For MgZnGeSb2 (P-6m2), the pressure was sought at which the calculated lattice parameter a equals 4.172 Å within 0.003 Å. All runs used PBEsol in VASP. At 0, 0.5, 1 and 1.5 GPa, and at no other setting, runs could be performed.

The search begins at 0 GPa, where the result is 4.210 Å. Because pressure usually shortens the lattice parameters, a result that is too high points to 1 GPa as the next setting. That run gives 4.180 Å.

Next, 1.5 GPa is chosen as the available setting nearest to 1.27 GPa, where a straight line through the last two results meets the target. It gives 4.167 Å. Although 4.172 Å falls between the results for the neighbouring settings 1 GPa and 1.5 GPa, neither comes within the tolerance. Of the two, 1.5 GPa is closer, giving 4.167 Å. Interpolating linearly between them places the target at about 1.31 GPa.

In the table that follows, each run mentioned above appears in the order in which it was performed.

```
pressure (GPa)	a (Å)
0	4.210
1	4.180
1.5	4.167
```